**Identifying a crystal with a given mean nearest-neighbour distance among crystals of space group P3m1 that contain nitrogen**

Sequential MACE-MPA-0 calculations in MACE are used to identify, among 8 crystals of space group P3m1 that contain nitrogen, a crystal with a mean nearest-neighbour distance of 2.0607 Å within 0.0100 Å. The following table lists the known mean atomic mass of each candidate.

```
candidate  mean atomic mass (u)
Ga6Sb2P3N                  64.1
CrWN2                      66.0
Ti2MnCN2                   31.8
ZrHf2TaN4                  85.6
TaNb4CN4                   62.1
YIn4B3N8                   43.3
ScGaIn2N4                  50.0
In4B2Sb5N                  92.0
```

Earlier results for crystals of space group P3m1 that contain nitrogen show that a higher mean atomic mass mostly accompanies a larger mean nearest-neighbour distance. This trend guides the choice of candidates.

The search starts with CrWN2: 2.0898 Å. Since the result is too high, the next candidate has a lower mean atomic mass. Ga6Sb2P3N, with 64.1 u, gives 2.3389 Å. Ga6Sb2P3N departs from the assumed trend, so factors other than mean atomic mass also contribute. The search continues. The next candidate, Ti2MnCN2, has a lower mean atomic mass of 31.8 u, chosen because the last result was too high. Its result is 2.0598 Å. This is the crystal that was sought, and the search ends.